We determine the strain along [11-20] under uniaxial stress at which the volume per atom of AlInS3 (P6_3/mmc) reaches 21.245 Å³ to within 0.004 Å³, using SevenNet-l3i5 calculations performed with SevenNet. The available runs are restricted to settings of -1, -0.5, 0, +0.5 and +1 %.

A first calculation is made at 0 %, giving 21.225 Å³. The current value is too low. As stretching a crystal usually gives it more volume, the appropriate next setting is +1 %, for which the calculation returned 21.266 Å³.

A linear estimate based on the last two runs places the target near +0.49 %. The closest available setting is +0.5 %, which yields 21.246 Å³. The value thus meets the target of 21.245 Å³ within the stated tolerance, and the search ends here after three runs.

The table below lists each of the runs discussed, in the order of execution.

| strain (%) | volume per atom (Å³) |
|---|---|
| 0 | 21.225 |
| 1 | 21.266 |
| 0.5 | 21.246 |